# Matching a wanted maximum zone-centre phonon frequency without LO shift within a set of crystals that contain phosphorus

The task is to find a crystal with a maximum zone-centre phonon frequency without LO shift of 245.3 cm⁻¹, within 10.0 cm⁻¹. There are 8 crystals that contain phosphorus to choose from. We calculate them one by one with vdW-DF-C09 in SIESTA 5.4.2.

Each candidate's mean atomic mass is known in advance. It is listed below.

```
candidate          mean atomic mass (u)
VAgP2 (R-3m)                      55.19
PdP2 (I4/mmm)                     56.12
GaBP2 (P3m1)                      35.62
GaP (zinc blende)                 50.35
Al2PN (R3m)                       24.74
NbAgP2 (R-3m)                     65.68
BSbP2 (P3m1)                      48.63
GaBP2 (R3m)                       35.62
```

Earlier results hold a useful hint for crystals that contain phosphorus. Those with a higher mean atomic mass tend to have a lower maximum zone-centre phonon frequency without LO shift. So the mean atomic mass guides the search. First we calculate Al2PN. Its maximum zone-centre phonon frequency without LO shift is 633.1 cm⁻¹. The value is above the target. Next comes GaP, whose mean atomic mass is higher at 50.35 u. The result is 356.6 cm⁻¹. Linear estimate puts the mean atomic mass at about 60.66 u, so PdP2 (56.12 u) is next. It gives 239.1 cm⁻¹. This is the crystal we want. It took three runs to find it.